### The minimum direct gap of SiO2 (I-4) as a function of biaxial strain in the (110) plane

At what biaxial strain in the (110) plane is the minimum direct gap of SiO2 (I-4) equal to 5.713 eV, within 0.010 eV? We settle this with PBE calculations in CP2K. Calculations can be done at -1.5, -0.75, 0, +0.75 and +1.5 % and at no other settings.

Starting at 0 %, we obtain 5.621 eV.

This lies below the target. To see which way the value moves, we run at +0.75 % as well and get 5.571 eV.

The last two runs, joined by a straight line, point to roughly -1.38 %. We take -1.5 %, the nearest option, which gives 5.712 eV.

That is within the tolerance, so the search ends here after three runs.